Goal: find the biaxial strain in the (100) plane at which the minimum direct gap of Ga2O3 (C2/m) equals 1.740 eV to within 0.010 eV. Method: PBEsol calculations in CP2K. Before these calculations, the structures had been relaxed with PBE, which is a different method. Only the following settings can be used in a run: 0, +1.5, +3 and +4.5 %.

Run 1 is at 0 % and gives 1.805 eV. The result of the first run, made at the edge of the range of settings, was above the target. This leaves settings on one side only. Of these, +1.5 % is run next, with the result 1.741 eV. The run at +1.5 % gives 1.741 eV and meets the target. In total, two runs were made.